Search among 13 crystals of space group Pmm2 that contain arsenic for a minimum direct gap of 0.265 eV, within 0.040 eV. Each candidate is calculated separately with PBEsol, using GPAW.

Earlier calculations give the formation energy for each candidate, as listed below.

```
candidate    formation energy (eV/atom)
Al3GaAs2P2                      -0.4567
Al8BiAs7                        -0.3399
CaMgAsI                         -0.9078
Al3BAs2P2                       -0.2604
GaB3SbAs3                        0.1301
ScAlAsP                         -0.6176
Al4SbAs3                        -0.3377
SrCaAsI                         -1.1557
GaInAsP                         -0.2569
Ga5InAs6                        -0.2843
SrCdAsI                         -0.7344
Al2In4As3P3                     -0.2926
Al8SbAs6P                       -0.3942
```

Among crystals of space group Pmm2 that contain arsenic, a higher formation energy has mostly gone with a smaller minimum direct gap in earlier results. The search uses this as a guide.

The search begins with SrCaAsI, which gives 1.014 eV. The value is above the target. The next candidate, ScAlAsP, has a higher formation energy of -0.6176 eV/atom and yields 1.251 eV. ScAlAsP breaks the rule of thumb: its result is further from the target. Other factors than the formation energy matter here. The search continues. To lower the result, GaB3SbAs3 is taken next, with a higher formation energy of 0.1301 eV/atom. It gives 0.277 eV. The tolerance is met, and the search ends with this crystal.